## Finding a target density among crystals of space group I-4m2

Among 8 crystals of space group I-4m2, we look for one that reaches a density of 4.798 g/cm³, within 0.040 g/cm³, calculating each candidate with WC in Quantum ESPRESSO. For every candidate, we already know the mean atomic mass, listed here:

```
candidate	mean atomic mass (u)
KLiHgTe2	100.4
Ga3SbP2	65.5
ZrTiO4	33.8
GeBiSbTe4	130.5
NaLiZnS2	31.9
Ga3AsP2	57.7
Ga3P2N	47.5
GeBiSbS4	75.9
```

Earlier results for crystals of space group I-4m2 guide the search. In these crystals, the density is mostly higher when the mean atomic mass is higher.

The search starts with Ga3AsP2, whose density comes out as 4.564 g/cm³. Since the value is too low, we choose GeBiSbS4, with a higher mean atomic mass of 75.9 u. The calculation gives 5.378 g/cm³. From a straight line through the last two results, the target corresponds to a mean atomic mass of about 62.9 u. Of the crystals left, Ga3SbP2 (65.5 u) fits best and returns 4.796 g/cm³. This crystal is therefore the one the search looks for.